Which of these 12 crystals of space group P4_2/mmc has a maximum zone-centre phonon frequency without LO shift of 453 cm⁻¹, within 20 cm⁻¹? I answered this with PET-OMat-S calculations in UPET 0.3.1, one candidate after another.

From earlier calculations I already have the volume per atom for every candidate, listed below.

| candidate | volume per atom (Å³) |
|---|---|
| MgAuPd2 | 16.3 |
| CuO | 11.1 |
| PtS | 19.0 |
| ZrH | 13.1 |
| NiS | 15.8 |
| PdS | 19.3 |
| GaAuPd2 | 15.9 |
| PdO | 12.9 |
| InAuPd2 | 17.3 |
| AgO | 15.1 |
| LiCuS | 14.4 |
| NiSe | 18.8 |

Among crystals of space group P4_2/mmc, a larger volume per atom has mostly gone with a lower maximum zone-centre phonon frequency without LO shift in earlier results, so I let that guide which candidate to try.

Starting with PdO, I obtain a maximum zone-centre phonon frequency without LO shift of 604 cm⁻¹.

That is too high, so I take a crystal with a larger volume per atom: LiCuS, with 14.4 Å³. It gives 467 cm⁻¹.

This crystal meets the target within the tolerance, and I stopped after two runs.